### Si3PbC (C2/m): search over pressure for a target lattice parameter c

Goal: a lattice parameter c of 11.8173 Å for Si3PbC (C2/m), within 0.0400 Å, by tuning the pressure. Calculations: rev-vdW-DF2 in VASP 6.6.1. Runs are possible at 0, 2, 4 and 8 GPa and at no other setting.

First setting tried: 2 GPa. Result: 11.6964 Å. Result is too low. From physics, pressure usually shortens the lattice parameters. Next I ran 0 GPa, and it gave 11.9150 Å. Neither 0 GPa nor 2 GPa gets within tolerance of the target, although 11.8173 Å lies between their results and they are adjacent settings. I note 0 GPa as the closest, with 11.9150 Å. A straight line through both results crosses 11.8173 Å at about 0.9 GPa.